Data on crystals that contain calcium: selection by band gap

Which of 10 crystals that contain calcium has a band gap of 2.4 eV, within 0.1 eV? The band gap is calculated for one candidate at a time, with revPBE in FLEUR. Prior to these calculations, all structures were relaxed with PBEsol. The candidates are listed below together with their known mean atomic mass.

| candidate | structure | mean atomic mass (u) |
|---|---|---|
| CaZn2As2 | P-3m1 | 64.1 |
| Ca4TeS3 | Pm-3m | 48.0 |
| Ca2TiTaO6 | I4/m | 40.5 |
| CaS | rock salt | 36.1 |
| CaPb2BiAs | P3m1 | 147.7 |
| CaLuScTe2Se2 | P2/m | 96.2 |
| Ca2Sn3Pb3 | P-4m2 | 132.2 |
| CaMg2BiAs | P3m1 | 74.5 |
| CaTe | rock salt | 83.8 |
| CaBi3 | Cu3Au type | 166.8 |

Among crystals that contain calcium, a higher mean atomic mass has mostly been found together with a smaller band gap in earlier results, and the selection was guided accordingly. For the first candidate, CaLuScTe2Se2, a value of 0.6 eV is found. With the result too low, Ca2TiTaO6 is taken next, as its mean atomic mass of 40.5 u is lower. It gives 0.0 eV. The result for Ca2TiTaO6 has moved away from the target, against the rule of thumb, so the mean atomic mass is not all that counts. The search is continued. A crystal with a lower mean atomic mass is required, as the last value is too low. CaS, whose mean atomic mass is 36.1 u, yields 2.4 eV. The target of 2.4 eV is matched within the tolerance by this crystal, and the search was closed after three runs.